A search was made for the strain along [100] under uniaxial stress at which the volume per atom of Al3B5N8 (Cm) equals 7.614 Å³ to within 0.009 Å³, using PBEsol as implemented in Quantum ESPRESSO 7.5. Only the settings -2, -1, 0, +1 and +2 % can be examined, as the runs are restricted to these values.

The search begins at 0 %, where the value is 7.530 Å³. It is known that stretching a crystal usually gives it more volume. As the result so far was too low, the search continued with +1 %, yielding 7.574 Å³.

From the last two runs, a linear estimate puts the target at roughly +1.9 %. The closest setting that can be used is +2 %, where the value is 7.619 Å³. This lies within the tolerance, and the search ended there.